**Finding the share of Ti replaced by Cr that gives TiN (rock salt) the net spin moment per atom we want**

The question here is simple: which share of Ti replaced by Cr gives TiN (rock salt) a net spin moment per atom of 1.458 μB, to within 0.060 μB? We answer it step by step with r2SCAN calculations in the unnamed plane-wave code. Each calculation has to use one of the settings listed here: 25, 50, 75 and 100 %.

Starting at 25 %, we obtain 0.310 μB. Our first run sat at one end of the range of settings, and the value it gave was too low. The only way forward is towards the other end, so we try 50 % next and obtain 0.644 μB. Since the last step did not go far enough, we carry on in the same direction to 100 % and obtain 1.466 μB. That is close enough to the target of 1.458 μB, and we can stop. If we interpolate between runs, the value would be exactly 1.458 μB at roughly 99.5 %.

To sum up, the following table gathers the runs described so far, listed in the order in which they were done.

```
share replaced (%)  net moment per atom (μB)
25                                     0.310
50                                     0.644
100                                    1.466
```